**Screening of crystals of space group I-4m2 for a target band gap**

This section describes a search among 9 crystals of space group I-4m2 for a band gap of 3.75 eV (tolerance 0.10 eV). Candidates were calculated sequentially with HSE06 in VASP. The atomic positions and cell parameters used were those obtained from a previous PBE relaxation.

The table below lists the candidates together with their mean atomic mass, which is known in advance.

| candidate | mean atomic mass (u) |
|---|---|
| Al5As4P | 46.56 |
| AlGa2As2P | 57.87 |
| Al2InP2N | 40.79 |
| Al2SbP2N | 41.95 |
| Ga5As4P | 67.93 |
| YNbSi2O8 | 30.50 |
| LaNbSi2O8 | 34.66 |
| In5As4P | 90.48 |
| HfTiO4 | 48.39 |

Among crystals of space group I-4m2, a higher mean atomic mass has in earlier results mostly gone with a smaller band gap. The selection of candidates was guided accordingly. Starting with YNbSi2O8, the calculated band gap is 4.15 eV. Being above the target, this result points to a higher mean atomic mass. LaNbSi2O8, with 34.66 u, was therefore calculated next and gives 3.74 eV. The search thus ends with this crystal, whose value agrees with the target of 3.75 eV within the tolerance.